Calculations with PET-MAD-S 1.6, carried out in UPET, were used to determine the strain along [010] under uniaxial stress at which the density of TiCoSi (Pnma) equals 5.804 g/cm³ within 0.006 g/cm³. Calculations are available only at the following settings: -3, -1.5, 0, +1.5 and +3 %.

At 0 %, the initial calculation yields 5.835 g/cm³. As stretching a crystal usually lowers its density, and the value obtained so far was too high, the search continued with +3 %. The result was 5.772 g/cm³. From the last two points, a linear estimate puts the target at roughly +1.5 %. The nearest setting is +1.5 %, where the result is 5.806 g/cm³. This is within the tolerance, and the search ends here.

The following table gives all runs described above, in the order in which they were made.

```
strain (%)  density (g/cm³)
0                     5.835
3                     5.772
1.5                   5.806
```